### Choosing from crystals that contain lanthanum on the basis of mean nearest-neighbour distance

Among 11 crystals that contain lanthanum, one is sought whose mean nearest-neighbour distance lies within 0.020 Å of 2.069 Å. The mean nearest-neighbour distance is obtained candidate by candidate from PBE calculations in VASP.

Each candidate's mean atomic mass, known beforehand, is given in the table below.

```json
[
  {"candidate": "Li3LaSeC (P3m1)", "mean atomic mass (u)": 42},
  {"candidate": "KLaRu2Se6 (P4/mmm)", "mean atomic mass (u)": 85},
  {"candidate": "LaMgGa (P-6m2)", "mean atomic mass (u)": 78},
  {"candidate": "La2Be3As2P2 (Amm2)", "mean atomic mass (u)": 57},
  {"candidate": "LaB5P (P4mm)", "mean atomic mass (u)": 32},
  {"candidate": "La2InBiO6 (P-6m2)", "mean atomic mass (u)": 70},
  {"candidate": "La3YO6 (Pm)", "mean atomic mass (u)": 60},
  {"candidate": "La2TiMnO6 (P4/mmm)", "mean atomic mass (u)": 48},
  {"candidate": "La3Ti2N3O4 (I-4m2)", "mean atomic mass (u)": 52},
  {"candidate": "LaGdO3 (P3m1)", "mean atomic mass (u)": 69},
  {"candidate": "La4AlFe3O12 (Im-3m)", "mean atomic mass (u)": 47}
]
```

Earlier results for crystals that contain lanthanum show that those with a higher mean atomic mass mostly have a larger mean nearest-neighbour distance. This guides the choice of candidate.

The first calculation, for La2Be3As2P2, yields 2.351 Å. With the result above the target, La4AlFe3O12 follows, having a mean atomic mass of 47 u, which is lower. Its result is 2.075 Å. That result is within the tolerance, and this crystal is therefore the one sought.